## Finding the biaxial strain in the (010) plane that gives Ti4Pb2O9F2 (C2/m) the wanted mean nearest-neighbour distance

At what biaxial strain in the (010) plane does Ti4Pb2O9F2 (C2/m) reach a mean nearest-neighbour distance of 1.9962 Å, within 0.0010 Å? To find out, I run calculations with r2SCAN in VASP. For reference, the settings that can be run are -2, -1, 0, +1 and +2 %. Values in between cannot be computed directly.

The first run, at 0 %, gives 1.9901 Å. So far the result is too low. It is known that stretching a crystal usually moves its atoms apart. That points to +1 % as the next setting, and it gives 1.9956 Å. The result is within the tolerance, so no further runs are needed. The search took two runs in total.